Finding the share of O replaced by S that gives ZrHfN2O (Cm) a chosen lattice parameter b

The goal is the share of O replaced by S at which ZrHfN2O (Cm) has a lattice parameter b of 3.254 Å, to within 0.008 Å. Each run uses PBEsol in VASP. Only 0, 33.3, 66.7 and 100 % are open to calculation.

A first calculation at 33.3 % gives 3.288 Å. That is too high. One run does not show which way to go, so we try 100 %. This gives 3.407 Å. A linear estimate from the last two points gives about 14 %. We run the closest available setting, 0 %, and get 3.252 Å. At 0 % we have 3.252 Å, close enough to 3.254 Å. The search ends after three runs.